# Search over strain along [001] under uniaxial stress for a set minimum direct gap in SiGeSn2O8 (Cmmm)

Target: a minimum direct gap of 1.036 eV for SiGeSn2O8 (Cmmm), within 0.010 eV. The setting varied is strain along [001] under uniaxial stress, and each run uses PBEsol+D3(BJ) in GPAW. The crystal structures had been relaxed beforehand with PBEsol. No settings other than -2.4, -1.2, 0, +1.2 and +2.4 % are available for calculation.

A first run at 0 % yields 1.167 eV.

Too high, but a single run cannot show which way to go. A second run at -1.2 % gives 1.235 eV.

A straight line through the last two runs reaches the target at about +2.3 %. The nearest available setting is +2.4 %, which gives 1.029 eV.

That meets the target of 1.036 eV within the tolerance, and the search stops after three runs.